The aim is to find the biaxial strain in the (0001) plane at which the volume per atom of Mg3Sb2 (P-3m1) reaches 25.371 Å³, within 0.040 Å³. This is determined from MACE-MPA-0+D3(BJ) calculations in MACE. Results can be obtained for -2.25, -1.5, -0.75 and 0 %, and for no setting in between or beyond.

At 0 %, the first calculation gives 25.603 Å³. The last result is too high. Given that stretching a crystal usually gives it more volume, the search moves to -1.5 %. This setting yields 25.098 Å³. The linear estimate from the last two runs is about -0.69 %. The closest setting that can be run is -0.75 %, and it gives 25.349 Å³. The value falls inside the tolerance, which ends the search.